A search among crystals of space group C2/m that contain nitrogen for a given minimum direct gap

Among 10 crystals of space group C2/m that contain nitrogen, the target is a minimum direct gap of 1.577 eV to within 0.040 eV. Calculations use HSE06 in the unnamed plane-wave code and treat one candidate at a time. The structures had been relaxed with r2SCAN before these calculations.

Known values of mean atomic mass for all candidates:

```
candidate   mean atomic mass (u)
Sc2GaIn2N5                  45.9
YSc2In2N5                   47.8
Sc3GaN4                     32.6
Sc3InN4                     38.2
Ca2TaN3                     50.5
TaZn2N3                     59.0
Mg2TaN3                     45.3
Y3Sc4N7                     38.9
Sc3AlN4                     27.2
Sc4Ga3N7                    34.8
```

The search draws on a trend seen earlier for crystals of space group C2/m that contain nitrogen: a higher mean atomic mass mostly comes with a larger minimum direct gap.

Candidate 1, Mg2TaN3, yields 2.538 eV.

Too high. Next is Sc3AlN4, whose mean atomic mass is lower at 27.2 u. Result: 1.358 eV.

A linear estimate from the last two results points to a mean atomic mass near 30.6 u. The closest remaining candidate is Sc3GaN4, at 32.6 u, with 1.589 eV.

This is the crystal the search was looking for.